Goal of this search: a uniaxial stress of -1.312 GPa for Co4SiGe7 (C2), with a tolerance of 0.300 GPa. The setting varied is strain along [100] under uniaxial stress. Calculations use PBE in VASP. We may pick from -1.5, -0.75, +0.75 and +1.5 %. No other setting can be run.

At -1.5 %, the first run gives -2.647 GPa. Our value is too low. Because more stretching needs more tensile stress, the search moves toward +0.75 %. That run gives 1.386 GPa. Next comes a linear estimate. The last two runs point to about -0.76 %. At -0.75 %, the closest setting, the result is -1.353 GPa. That is close enough to -1.312 GPa. The search stops after three runs.